Calculations with LDA in CP2K were used to determine at which biaxial strain in its plane the band gap of Mo3Te2Se3S (single layer) comes to 1.433 eV, within 0.002 eV. Each structure entered these calculations after a prior relaxation with PBEsol. Runs are available at -0.5, 0, +0.5 and +1 % and at no other settings, which means the setting in question can only be one of these.

At 0 %, the first value obtained is 1.428 eV.

Since the value is too low and one run cannot indicate the direction, a second calculation is carried out at +0.5 %, with a result of 1.383 eV.

That step led in the wrong direction, and a run on the opposite side, at -0.5 %, yields 1.433 eV.

Since the value is within the tolerance, the search ends at this run, having used three runs in total.